So, for ZrTi2GeO8 (Cm), we're looking for the pressure where the lattice parameter b comes out at 3.753 Å, within 0.002 Å. Each run is a PBEsol calculation in VASP 6.6.1. Our options for the calculation are 0, 2.5, 5 and 10 GPa. Any answer has to be one of these.

At 0 GPa, the first calculation comes out at 3.797 Å. Here is the reasoning. The value is too high, and pressure usually shortens the lattice parameters. Following that, we pick 5 GPa and get 3.773 Å. A linear estimate from the last two runs points to about 9.2 GPa. Taking the nearest available setting, 10 GPa, we get 3.754 Å. That is within the tolerance, so we stop.